The question was which of 11 crystals that contain gallium had an elastic constant C11 of 144.7 GPa, within 9.0 GPa. The elastic constant C11 was calculated for one candidate at a time with PBE in the unnamed plane-wave code. The table below lists the formation energy of the candidates, as obtained in earlier calculations.

| candidate | formation energy (eV/atom) |
|---|---|
| YGa2N3 (P-3m1) | −0.429 |
| Mn3GaP (Pm-3m) | 0.202 |
| AlGaIn2P4 (P3m1) | −0.348 |
| GaAlN2 (P-4m2) | −0.893 |
| AlGa5As6 (R3) | −0.363 |
| AlGa2SbAs2 (P3m1) | −0.267 |
| AlGa4Sb5 (I-4m2) | −0.162 |
| Al5GaP6 (P31m) | −0.598 |
| ScGaCu2O4 (P-3m1) | −1.811 |
| LaGaB2O6 (R3) | −2.536 |
| ScGaAu2O4 (P-3m1) | −1.655 |

In selecting candidates, I relied on the trend found earlier for crystals that contain gallium: those with a higher formation energy mostly showed a lower elastic constant C11.

1. The first candidate was YGa2N3, whose elastic constant C11 came out as 320.9 GPa.
2. The result was too high. A candidate with a higher formation energy was therefore chosen, Mn3GaP at 0.202 eV/atom, and it gave 136.7 GPa.

This crystal met the target within the tolerance, which concluded the search after two runs.